The task is to find which of 12 crystals that contain iodine has a formation energy of -0.50 eV/atom, give or take 0.08 eV/atom. Each candidate is calculated in turn with r2SCAN, using GPAW 26.7.0. Earlier calculations already provide the volume per atom of each candidate, as listed below.

```
candidate   structure  volume per atom (Å³)
KBaI3          P4/mbm                 55.35
CuI              Cmcm                 25.54
Li8I7Cl         Fm-3m                 26.21
Sr2IBr3         P-6m2                 49.15
CsSnI2Cl       P4/mmm                 43.59
CsPbIBr2       P4/mmm                 44.96
K2TaI6          Fm-3m                 41.27
TaCu3As2I2       Cmm2                 25.53
CsGeI2Br       P4/mmm                 39.47
Pt2IN           P-4m2                 18.98
Ag2IBr         P4/mmm                 26.67
Sc3C2I          P-3m1                 17.09
```

Previous results for crystals that contain iodine point to a pattern. Those with a larger volume per atom tend to have a lower formation energy, and this pattern steers the search.

1. Starting with KBaI3, we find a formation energy of -1.97 eV/atom.
2. To bring the value up toward the target, we take CsGeI2Br, with a smaller volume per atom of 39.47 Å³. Its result is -1.15 eV/atom.
3. A linear estimate from the two latest results suggests a volume per atom of roughly 26.88 Å³. Among those not yet tried, Ag2IBr is nearest, with 26.67 Å³. Its result is -0.46 eV/atom.

That result lies within the tolerance, which makes this crystal the one being sought. The search ends after three runs.